**Finding the strain along [001] under uniaxial stress that gives HfTiO4 (P2_1) a chosen density**

At which strain along [001] under uniaxial stress does the density of HfTiO4 (P2_1) reach 7.59 g/cm³, to within 0.01 g/cm³? Calculations with r2SCAN in VASP 6.6.1 are used to find out. A run may be requested at 0, +1, +2 and +3 %, but not at any other setting.

Starting at +2 %, we obtain 7.55 g/cm³.

The value so far is too low. Since stretching a crystal usually lowers its density, the next setting to try is 0 %, which gives 7.63 g/cm³.

A straight line through the last two runs reaches the target at about +1.0 %. The nearest available setting is +1 %, which gives 7.59 g/cm³.

This is within the tolerance of the target, and the search is complete.